# ScInCdO4 (R3m): finding the pressure that gives a chosen change in volume per atom

The task is to find the pressure that gives ScInCdO4 (R3m) a change in volume per atom of -1.496 %, to within 0.200 %. The change in volume per atom is calculated with r2SCAN in the unnamed plane-wave code. Runs are possible at 2.5, 5, 7.5 and 10 GPa and at no other setting.

We begin at 5 GPa. The result is -3.048 %. With the value below the target, a probe at 7.5 GPa follows. It returns -4.402 %. A straight line through the last two runs reaches the target at about 2.1 GPa. The nearest available setting is 2.5 GPa, and it gives -1.587 %. This meets the target of -1.496 % within the tolerance. The search stops after three runs.